This search asks at which strain along [001] under uniaxial stress WMoB8 (C2/m) reaches a mean nearest-neighbour distance of 1.8727 Å, within 0.0010 Å. GPAW with PBEsol supplies the values. The available runs use -1.2, 0, +1.2 and +2.4 %, and nothing lies in between.

The first run, at 0 %, gives 1.8650 Å.

So far the value is too low. We know that stretching a crystal usually moves its atoms apart. This points to +1.2 % as the next setting, and it yields 1.8722 Å.

With this value inside the tolerance, no further run is needed.